Calculations with PET-OMat-S in UPET 0.3.1 are used to find the biaxial strain in the (001) plane that brings the density of Ba2TiRuO6 (P4/mmm) to 6.68 g/cm³, within 0.01 g/cm³. Calculations are available only at the following settings: -1.5, -1, -0.5 and 0 %.

The run at 0 % comes first and gives 6.56 g/cm³. Because stretching a crystal usually lowers its density and the value so far is too low, -1 % is the setting to try next. It gives 6.64 g/cm³.

The last two runs, joined by a straight line, meet the target at about -1.50 %. The run at -1.5 %, the nearest available, gives 6.68 g/cm³. This is within the tolerance, which ends the search after three runs.

All runs, in the order performed, are collected in the table below.

```
strain (%),density (g/cm³)
0,6.56
-1,6.64
-1.5,6.68
```